# Adjustment of pressure to reach a specified volume per atom for Ti2AlN (P6_3/mmc)

The pressure at which the volume per atom of Ti2AlN (P6_3/mmc) reaches 12.22 Å³, within 0.05 Å³, is determined from PBE calculations performed with VASP. Calculations were restricted to 0, 5, 10 and 15 GPa.

The search is started at 0 GPa, where 13.26 Å³ is obtained. 5 GPa was tried next, because the value so far was too high and pressure lowers the volume per atom. It gave 12.86 Å³. A straight line through the last two runs reaches the target at about 13.0 GPa. The nearest available setting, 15 GPa, gives 12.23 Å³. This result is within the tolerance, so the search was concluded.